Which of 8 crystals with the half-Heusler structure had a net spin moment per atom of 0.327 μB, within 0.040 μB? We calculated one candidate after another with PBE in SIESTA. From earlier calculations, the candidates had the following values of volume per atom:

```
candidate  volume per atom (Å³)
TiVSi                      18.2
NiCuPt                     14.9
AlCoNi                     13.8
VNiSi                      13.7
MnPdSb                     20.3
MnPtSb                     20.3
MnNiSb                     17.4
PdMoSi                     17.4
```

The choice was guided by earlier results for crystals with the half-Heusler structure: a larger volume per atom mostly went with a larger net spin moment per atom.

1. The search began with MnNiSb, at 1.335 μB.
2. This was too high, so the next candidate had a smaller volume per atom: VNiSi, at 13.7 Å³. It gave 0.312 μB.

This was the crystal the search had been looking for, found after two runs.